Screening crystals that contain oxygen for a target transverse speed of sound

Among 11 crystals that contain oxygen, a crystal with a transverse speed of sound of 4.3 km/s, within 0.1 km/s, is sought. The candidates are calculated individually with PBEsol in Quantum ESPRESSO 7.5. Earlier calculations provide the volume per atom for every candidate, as given in the following table.

```
candidate,structure,volume per atom (Å³)
MgZn3O4,P-43m,11.80
Na2TaNbO6,Fm-3m,12.29
CsRbBr2O6,R3m,18.80
K3AuO,Pm-3m,27.77
Cs2IBrO6,Cm,19.64
BaCaSn2O6,Fm-3m,13.56
BaGe2PbO6,Fm-3m,11.69
CdSO4,I-4,17.73
NaNbO3,R3c,11.96
LiNbO2,P6_3/mmc,9.41
ScSbO4,Cmmm,11.91
```

The selection is guided by a trend seen in earlier results for crystals that contain oxygen: those with a larger volume per atom tend to have a lower transverse speed of sound.

Calculation begins with K3AuO, which gives 1.8 km/s. The last value being too low, CdSO4 follows, with a smaller volume per atom of 17.73 Å³. It returns 1.0 km/s. For CdSO4, the result departs from the target despite the trend, which indicates that factors other than volume per atom play a part. The search goes on. Being too low, the last result points to a smaller volume per atom. LiNbO2, with 9.41 Å³, is calculated next and gives 4.3 km/s. This candidate satisfies the target within the tolerance, which completes the search after three runs.